Target: a transverse speed of sound of 4.01 km/s, within 0.10 km/s. Candidates: 14 crystals of space group P-43m that contain germanium. Method: PBEsol in GPAW 26.7.0, one calculation at a time. We start from known values. Earlier calculations give the following mean nearest-neighbour distance for the candidates:

```
candidate	mean nearest-neighbour distance (Å)
Li4Ga4Si3Ge	2.5421
Si7Ge	2.3635
Li4Ga4SiGe3	2.5662
Nb4Co4Si3Ge	2.4148
Hf4Ni4GeSn3	2.5740
TaSi3Ge4	2.4396
SiGe7	2.4335
Ge5C3	2.0861
TiSi3Ge4	2.4328
Ge3C5	1.7695
SiGe4Sn3	2.5200
Ge5Sn3	2.5551
Si3Ge5	2.4150
Zr3HfPt4Ge4	2.6490
```

Earlier data on crystals of space group P-43m that contain germanium help here. Those with a larger mean nearest-neighbour distance tend to have a lower transverse speed of sound. So the mean nearest-neighbour distance points to the next candidate.

The first candidate is Li4Ga4SiGe3. Its transverse speed of sound comes out at 3.01 km/s. Since the result is too low, the next candidate has a smaller mean nearest-neighbour distance. This is Nb4Co4Si3Ge, with 2.4148 Å. Its result: 3.95 km/s. This crystal matches the target 4.01 km/s. The search stops after two runs.